Screening crystals that contain yttrium by elastic constant C13

I look among 9 crystals that contain yttrium for one with an elastic constant C13 of 75 GPa within 2 GPa, calculating each candidate in turn with MACE-MPA-0 in MACE. I list below the mean nearest-neighbour distance of each candidate, as known from earlier calculations.

\begin{tabular}{lrr}
\hline
candidate & structure & mean nearest-neighbour distance (Å) \\
\hline
La5YO9 & P3m1 & 2.4068 \\
YVNi2Sn2 & R3m & 2.5259 \\
YAuO2 & R-3m & 2.1039 \\
Y2ZnRh & P4/mmm & 3.0145 \\
LuYCu6 & R-3m & 2.5522 \\
YGaN2 & R-3m & 2.2700 \\
YAl2InO6 & P-3m1 & 1.9512 \\
Y2Ni3AsCl & R3m & 2.4972 \\
LuY2ScO6 & P3m1 & 2.2131 \\
\hline
\end{tabular}

I chose candidates with this in mind: among crystals that contain yttrium, earlier results show that the elastic constant C13 is mostly lower where the mean nearest-neighbour distance is larger. I start with Y2ZnRh, whose elastic constant C13 comes out at 58 GPa. To bring the value up, I pick LuYCu6, with a smaller mean nearest-neighbour distance (2.5522 Å), and get 53 GPa. The result for LuYCu6 moved away from the target, against the rule of thumb, so the mean nearest-neighbour distance is not all that counts. I continue the search. To bring the value up, I pick YGaN2, with a smaller mean nearest-neighbour distance (2.2700 Å), and get 78 GPa. To bring the value down, I pick La5YO9, with a larger mean nearest-neighbour distance (2.4068 Å), and get 76 GPa. It matches the target of 75 GPa, so the search ends with this crystal.